### Setting the mean nearest-neighbour distance of InBN2 (R3m) by adjusting the pressure

This section determines the pressure for which InBN2 (R3m) attains a mean nearest-neighbour distance of 1.697 Å, to within 0.002 Å, using PBE calculations in GPAW 26.7.0. The calculations are possible at the settings 0, 2, 4 and 8 GPa and at no others.

At 8 GPa, the first run gives a value of 1.692 Å.

Pressure usually brings the atoms closer together, as is known from physics. With the current value too low, this fixes the side on which the next setting lies, and 4 GPa was therefore run. Its result was 1.701 Å.

No available setting meets the target. The neighbouring settings 4 GPa and 8 GPa give results on either side of 1.697 Å, but both lie outside the tolerance. Of the two, 4 GPa comes closer, with 1.701 Å, and a linear interpolation between them places the target at about 5.8 GPa.